The task is to find, among 9 crystals with the zinc-blende structure, a crystal with a lattice parameter a of 6.451 Å within 0.070 Å. We use PBEsol in ABINIT and treat the candidates one by one.

We know the mean atomic mass of all candidates in advance, as the table below shows.

```
candidate  mean atomic mass (u)
HfN                        96.2
CdTe                      120.0
ZnS                        48.7
SnTe                      123.2
CdSe                       95.7
CrN                        33.0
TiAs                       61.4
HgTe                      164.1
HgSe                      139.8
```

Among crystals with the zinc-blende structure, a higher mean atomic mass mostly goes with a larger lattice parameter a, as earlier results show. The search uses this relation to choose its candidates.

A first calculation, for TiAs, returns 5.689 Å. The value lies below the target. We therefore choose HfN, with a higher mean atomic mass of 96.2 u, and obtain 4.866 Å. Against the rule of thumb, the result for HfN moves away from the target. The mean atomic mass is thus only part of the picture, and we go on. Since the result falls short of the target, the next candidate has a higher mean atomic mass. We take HgSe (139.8 u) and find 6.132 Å. A straight line through the last two results puts the target at a mean atomic mass of about 150.8 u. Among the remaining candidates, HgTe comes nearest (164.1 u), and it gives 6.521 Å. The result meets the target of 6.451 Å, so this crystal is the one sought.